In this protocol the elastic constant C11 of 13 crystals of space group I-4m2 is calculated one crystal after the other with LDA in GPAW until one of them reaches 420 GPa within 10 GPa.

The starting point is the mean nearest-neighbour distance of the candidates, taken from earlier calculations and given in the following table.

```
candidate  mean nearest-neighbour distance (Å)
Al2GaAs2P                                2.402
Al2BAs2P                                 2.241
Al3SbAs2                                 2.487
Al2InAs2P                                2.437
Mg2CdS3                                  2.431
Zn2CdS3                                  2.328
GaB2SbAs2                                2.195
Be2CdS3                                  2.164
ScTaO4                                   1.971
MgCd2Te2S                                2.634
AlIn2AsP2                                2.462
TiSi2C3                                  1.903
BeCd2Te2S                                2.474
```

For crystals of space group I-4m2, earlier results indicate that a larger mean nearest-neighbour distance mostly comes with a lower elastic constant C11, so the next candidate is picked accordingly.

The first candidate is Al2GaAs2P, for which the elastic constant C11 comes out as 149 GPa.

The result is below the target, so we continue with ScTaO4, a candidate with a smaller mean nearest-neighbour distance (1.971 Å), and obtain 425 GPa.

The crystal therefore matches the target within the tolerance and is the one the search was looking for.